Problem: find the pressure for which the calculated lattice parameter c of NaLi3H8N4 (C2) lies within 0.01 Å of 4.71 Å. Method: r2SCAN, in the unnamed plane-wave code. Only the following settings are available for runs: 0, 1.5, 3 and 4.5 GPa.

Starting at 0 GPa, we find 4.91 Å. Because pressure usually shortens the lattice parameters, a result that is too high points toward 1.5 GPa. Running at 1.5 GPa, we obtain 4.79 Å.

From a straight line through the last two points we estimate 2.5 GPa. The closest setting available is 3 GPa, giving 4.71 Å. Since this is within the tolerance, the search is finished after three runs.